Finding the biaxial strain in the (001) plane that gives HfTiO4 (C2/m) a wanted minimum direct gap

Question: what biaxial strain in the (001) plane gives HfTiO4 (C2/m) a minimum direct gap of 2.959 eV, within 0.006 eV? Runs at several settings with PBE in SIESTA answer it. Structural relaxation was done first, with PBEsol, and the calculations here were run on the resulting structures. The available settings are -2.4, -1.2, 0, +1.2 and +2.4 %. Runs at other values are not possible.

Run 1 is at 0 %. It gives 2.997 eV.

The value is above the target. With a single point the direction is not yet known, so we try +2.4 % next and get 2.961 eV.

With this, the target 2.959 eV is met within the tolerance. The search is complete.